## Maximum zone-centre phonon frequency without LO shift across crystals of two elements

Among 16 crystals of two elements, I searched for one with a maximum zone-centre phonon frequency without LO shift of 484.78 cm⁻¹, within 30.00 cm⁻¹. The calculations used PBE+D3(BJ)-ATM in the unnamed plane-wave code, one candidate per run.

Earlier calculations give the volume per atom of each candidate. Here they are:

| candidate | volume per atom (Å³) |
|---|---|
| AlAu2 (I4/mmm) | 16.329 |
| TiN (rock salt) | 9.356 |
| GeO2 (rutile) | 9.603 |
| GaN (P6_3/mmc) | 11.379 |
| AlN (wurtzite) | 10.449 |
| GaN (wurtzite) | 11.552 |
| TiO2 (P4_2/mnm) | 10.483 |
| As2O3 (P-3m1) | 11.677 |
| AlN (P6_3/mmc) | 9.756 |
| SiO2 (P3_121) | 12.672 |
| AlN (zinc blende) | 10.470 |
| Sb2O3 (P-3m1) | 14.211 |
| BN (wurtzite) | 5.895 |
| GaN (zinc blende) | 11.558 |
| Y2O3 (P-3m1) | 13.509 |
| La2O3 (P-3m1) | 16.305 |

I went by a trend seen in earlier results for crystals of two elements. Those with a larger volume per atom mostly have a lower maximum zone-centre phonon frequency without LO shift.

GaN (wurtzite) came first. Its maximum zone-centre phonon frequency without LO shift is 672.06 cm⁻¹. The result is above the target. I moved to a crystal with a larger volume per atom, Sb2O3 with 14.211 Å³. It comes out at 434.74 cm⁻¹. The last two results, on a straight line, reach the target at a volume per atom near 13.650 Å³. Among the candidates left, Y2O3 is nearest with 13.509 Å³. It comes out at 495.03 cm⁻¹. That settles it, after three runs in total.